# Locating the biaxial strain in the (0001) plane at which FeNiSi2O6 (R-3) reaches a target mean nearest-neighbour distance

The question is which biaxial strain in the (0001) plane brings the mean nearest-neighbour distance of FeNiSi2O6 (R-3) to 1.7001 Å, within 0.0007 Å. Calculations with MACE-MPA-0 in MACE 0.3.16 answer it. The available settings are limited to -1, 0, +1 and +2 %.

First run, at 0 %: 1.7046 Å.
The result so far is too high, and stretching a crystal usually moves its atoms apart. This points to -1 %, which gives 1.6997 Å.
This meets the target of 1.7001 Å within tolerance, so no further runs are needed.
The interpolated setting for exactly 1.7001 Å is about -0.92 %.